Finding the strain along [010] under uniaxial stress that gives TiO2 (C2/m) the wanted minimum direct gap

Goal: the strain along [010] under uniaxial stress that brings the minimum direct gap of TiO2 (C2/m) to 2.863 eV, within 0.005 eV. Each run is a calculation with PBE in VASP 6.6.1. The setup allows runs at -2, -1, 0, +1 and +2 %, with no settings in between or beyond these.

Starting at 0 %, the calculation gives 2.898 eV.

This is above the target. To see how the value responds, I run at +1 % as well and get 2.873 eV.

The direction was right, the step too short. At +2 % the value is 2.847 eV.

Result: no suitable setting. +1 % and +2 % are adjacent, and the target of 2.863 eV falls between their values, though neither is within the tolerance. Of the two, +1 % is closer, giving 2.873 eV. Linear interpolation suggests the target would be met at about +1.4 %.